## Fe2CoPt (Amm2): adjusting strain along [001] under uniaxial stress to reach a prescribed density of states near the Fermi level

The aim is to find the strain along [001] under uniaxial stress at which the density of states near the Fermi level of Fe2CoPt (Amm2) reaches 0.75 states/eV per atom, within 0.01 states/eV per atom. This is determined by a series of r2SCAN calculations in the unnamed plane-wave code. The geometries were taken from an earlier relaxation with PBE. Within this study, a crystal can be evaluated at -1.5, 0, +1.5 and +3 % only.

The first run, at −1.5 %, gives 0.82 states/eV per atom. The first run lay at the limit of the available settings, and its value is too high. Of the settings left, +1.5 % is taken next. The result is 0.75 states/eV per atom. This agrees with the target of 0.75 states/eV per atom within the tolerance, and the search ends after two runs.